### Which of the crystals that contain copper has the wanted maximum atomic spin moment

Problem: find a crystal among 10 crystals that contain copper with a maximum atomic spin moment of 2.68 μB, within 0.06 μB. Method: calculate the maximum atomic spin moment with WC in Quantum ESPRESSO, candidate by candidate. These calculations use structures that had already been relaxed with PBE. We begin from earlier calculations, which give the following density of states near the Fermi level for the candidates.

```
candidate          DOS within 0.2 eV of the Fermi level (states/eV per atom)
Co2Cu4PdPt (P4mm)                                                      0.755
Cr6CoCu (P-6m2)                                                        1.506
Ti6CoCu (P-6m2)                                                        1.376
V6CoCu (P-6m2)                                                         1.530
TiAlNiCu (P4mm)                                                        0.838
Ni2CuO3 (P-3m1)                                                        0.492
Co2NiCu3 (P4/mmm)                                                      1.099
CoCu (WC type)                                                         1.022
CoCuAg2 (P-6m2)                                                        0.786
RbMnCuN2 (P-4m2)                                                       0.400
```

Among crystals that contain copper, a higher density of states near the Fermi level mostly goes with a smaller maximum atomic spin moment, according to earlier results. We use this to choose the next candidate.

1. Our first choice is Co2NiCu3, and its maximum atomic spin moment is 1.78 μB.
2. The result is below the target. We therefore turn to a crystal with a lower density of states near the Fermi level, namely Co2Cu4PdPt (0.755 states/eV per atom), and obtain 1.88 μB.
3. Too low. A lower density of states near the Fermi level should help, so the next candidate is RbMnCuN2, with a density of states near the Fermi level of 0.400 states/eV per atom. It gives 2.64 μB.

This is the crystal we were looking for, so the search ends here.